The aim was to find, among 11 crystals that contain hafnium, one whose formation energy is -0.66 eV/atom to within 0.10 eV/atom. I used SevenNet-l3i5 in SevenNet and calculated one candidate at a time.

The following table shows, for every candidate, the mean nearest-neighbour distance known from earlier calculations.

| candidate | structure | mean nearest-neighbour distance (Å) |
|---|---|---|
| HfSnPb2O6 | P4mm | 2.1686 |
| Hf3Ta3Sb2 | Pmm2 | 2.7862 |
| Zr2HfPb3O9 | Cmmm | 2.2111 |
| ZrHf3O8 | P2_1 | 2.1097 |
| Hf2TaC3 | P-3m1 | 2.2806 |
| HfC | rock salt | 2.3253 |
| HfTi2N3 | Immm | 2.1549 |
| HfTi2O6 | C222 | 1.8373 |
| Hf2In3Au3 | Amm2 | 2.9406 |
| HfTa3C2N2 | P3m1 | 2.2548 |
| HfVNiSi2 | I-4m2 | 2.4506 |

For crystals that contain hafnium, earlier results indicate that a larger mean nearest-neighbour distance mostly goes with a higher formation energy, and I chose the candidates with this in mind.

A first run for HfTi2O6 gives -3.10 eV/atom. That is too low, so I turned next to a crystal with a larger mean nearest-neighbour distance: HfVNiSi2, whose mean nearest-neighbour distance is 2.4506 Å. It gives -0.60 eV/atom. This is the crystal sought, with a value that matches -0.66 eV/atom within the tolerance.